To find the pressure for which the maximum zone-centre phonon frequency without LO shift of NaBr (rock salt) is 202.37 cm⁻¹ (within 3.00 cm⁻¹), I ran a series of PBEsol calculations in Quantum ESPRESSO. Only 0, 2, 4 and 6 GPa can be used as settings.

Starting at 0 GPa, I obtain 136.77 cm⁻¹.

The value from the first run, taken at an end of the range, was too low. The settings left to try all lie on the same side of it. Of these, 2 GPa is next, with a result of 164.31 cm⁻¹.

A linear estimate from the last two points gives about 4.8 GPa, so I chose the nearest available setting, 4 GPa. This yields 185.91 cm⁻¹.

A straight line through the last two runs reaches the target at about 5.5 GPa. The nearest available setting is 6 GPa, which gives 204.09 cm⁻¹.

That is close enough to the target of 202.37 cm⁻¹, and no further runs were needed.